The task is to find the biaxial strain in its plane at which the minimum direct gap of GaIn5Se6 (single layer) reaches 2.040 eV, within 0.030 eV. Calculations with r2SCAN in GPAW answer it. Only -1.5, -0.75, 0, +0.75 and +1.5 % can be used. Other settings are not available for runs.

First run: at 0 %, the value is 1.986 eV. The value is too low. With only one run, the right direction is unclear. The second run, at +0.75 %, gives 1.849 eV. The target lies the other way. The next setting is -0.75 %. It yields 2.127 eV. -0.75 % and 0 % are neighbouring settings. The target of 2.040 eV lies between their results. Neither result is within the tolerance. The closest is 0 %, at 1.986 eV. A straight line between the two results reaches the target at about -0.29 %.